## Which share of Pb replaced by Si gives PbO2 (rutile) the wanted lattice parameter a

At which share of Pb replaced by Si does the lattice parameter a of PbO2 (rutile) reach 4.6291 Å, within 0.0400 Å? We answer this with r2SCAN calculations in GPAW. The calculations can be set up for the following settings and no others: 0, 25, 50, 75 and 100 %.

The search begins at 100 %, with a result of 4.1978 Å. The first result, taken at an end of the range, was too low. This leaves only one direction open. Running with 75 % gives 4.4136 Å. A straight line through the last two points hits the target at about 50 %. At 50 %, the closest available, we obtain 4.6386 Å. The deviation from the target of 4.6291 Å is within the tolerance, so no further runs are needed.